The task is to find the biaxial strain in the (001) plane at which NiPtSi2 (Pm) has a volume per atom of 13.16 Å³. A deviation of 0.02 Å³ is allowed. Each run uses PBEsol in VASP. Settings in between cannot be run. The allowed settings are -1.6, -0.8, 0, +0.8 and +1.6 %.

We begin with +0.8 %. This gives 13.48 Å³. So far the result is too high. Since stretching a crystal usually gives it more volume, we move to -0.8 %. The result is 13.27 Å³. A linear estimate from the last two runs points to about -1.64 %. We take the nearest setting, -1.6 %. The result is 13.17 Å³. This value is close enough to the target. No further runs are needed.